Locating the biaxial strain in the (0001) plane at which ScGa2InO6 (R3) attains a target minimum direct gap

The aim is to find the biaxial strain in the (0001) plane that brings the minimum direct gap of ScGa2InO6 (R3) to 2.69 eV with a tolerance of 0.01 eV. Calculations are carried out at the RPBE level in Quantum ESPRESSO. Structural relaxation was carried out beforehand at the PBE level. Runs are available exclusively at -1.5, -0.75, 0, +0.75 and +1.5 %, and no intermediate settings were examined.

Starting at 0 %, we obtain 2.84 eV. The value is too high. Since one run alone does not show which way to proceed, a further run is made at −0.75 %, which yields 2.90 eV. The last two runs, joined by a straight line, indicate a setting of about +1.87 %. The nearest available choice is +1.5 %, returning 2.68 eV. Agreement with 2.69 eV is thus achieved within the tolerance, concluding the search after three runs.